The task is to find which of 11 crystals that contain cobalt has a basal-plane Drude plasma energy of 5.6 eV, within 0.1 eV. For this, the basal-plane Drude plasma energy of one candidate after another is calculated with PBEsol, using the unnamed code. The Fermi velocity of each candidate is known from earlier calculations and is listed in the following table.

| candidate | mean Fermi velocity (×10⁵ m/s) |
|---|---|
| CoW (P4/mmm) | 5.2 |
| TiAlCoRh (P4mm) | 2.7 |
| AlCoCu2 (P4mm) | 3.6 |
| CoNiCuMo (I-4m2) | 2.9 |
| CoRuSi2 (P4/mmm) | 3.9 |
| TaAlCoRh (P4mm) | 4.3 |
| NbAlCoCu (P4mm) | 3.6 |
| AlGaCo2 (P4/mmm) | 2.4 |
| TaAlCoIr (P4mm) | 4.6 |
| HfAlCoRh (P4mm) | 3.6 |
| AlCo2W (P4/mmm) | 3.9 |

The choice of candidates can be guided by earlier results for crystals that contain cobalt. In those, the basal-plane Drude plasma energy was mostly higher when the Fermi velocity was higher.

The calculation is first made for TiAlCoRh, giving 3.7 eV. A higher Fermi velocity should bring the value up, so TaAlCoIr is chosen, with 4.6 ×10⁵ m/s. Its result is 5.3 eV. From the last two results, a straight line suggests a Fermi velocity of about 5.0 ×10⁵ m/s. The candidate closest to this is CoW, with 5.2 ×10⁵ m/s, and a value of 6.9 eV is found. Here a search is seen to end without a result. The guiding rule and the values obtained so far suggest that the wanted Fermi velocity lies between 4.6 ×10⁵ m/s and 5.2 ×10⁵ m/s. However, no remaining candidate has a Fermi velocity in this window, so no further run is made. The closest value, 5.3 eV, belongs to TaAlCoIr.